In search of the right strain along [111] under uniaxial stress: the minimum direct gap of SiC (zinc blende)

Using PBEsol in FLEUR MaX-R8.1, I looked for the strain along [111] under uniaxial stress at which the minimum direct gap of SiC (zinc blende) equals 4.35 eV to within 0.02 eV. Only the following settings could be computed: 0, +1.5, +3 and +4.5 %.

At +3 %, the result is 4.22 eV. Since the value is too low and one run cannot show the direction, I added a run at 0 %. It gives 4.46 eV.

Fitting a straight line to the last two runs points to about +1.4 %. The nearest setting, +1.5 %, gives 4.34 eV. Since this is within the tolerance, there was no need for another run.